Looking through crystals of 5 elements for a given band gap

Goal: a band gap of 0.279 eV, within 0.050 eV, among 13 crystals of 5 elements. The band gap comes from WC calculations in PySCF, one candidate at a time. Structural relaxation was done beforehand with PBEsol. For all candidates the mean atomic mass is known in advance:

```
candidate       structure  mean atomic mass (u)
Cd2Cu3AgGe2Te8         C2                105.59
Ge2Sn2TeSeS2           P1                 81.67
Al4GaIn5As6P4          Pm                 66.26
Cs2InAgBrCl5         I4mm                 74.57
Al2GaIn2As3P2          Pm                 64.00
ZnCd3Te2SeS            Pm                 96.11
Cd2CuAg3Ge2Te8         C2                111.13
KSrCO3F             P-6m2                 29.39
CdCuAgGeTe4            C2                108.36
Zn3SiGe2C3S3         P31m                 41.81
CsRbAgSbI6           P4mm                120.94
Al2Ga2InAs3P2          Pm                 59.49
Cs2InAgBr3Cl3        Fmm2                 83.46
```

Earlier results for crystals of 5 elements show that those with a higher mean atomic mass mostly have a smaller band gap. This guides the choice of the next candidate.

1. Al4GaIn5As6P4 is calculated first and gives 0.507 eV.
2. The result is above the target. I turn to a crystal with a higher mean atomic mass, Cs2InAgBrCl5 (74.57 u), which gives 0.537 eV.
3. Cs2InAgBrCl5 does not follow the rule of thumb: its result moved away from the target. So mean atomic mass is not the whole story. The search goes on. Since the value is too high, a higher mean atomic mass is needed. Ge2Sn2TeSeS2 has 81.67 u and gives 0.311 eV.

So this is the crystal that fits the target of 0.279 eV. The search ends after three runs.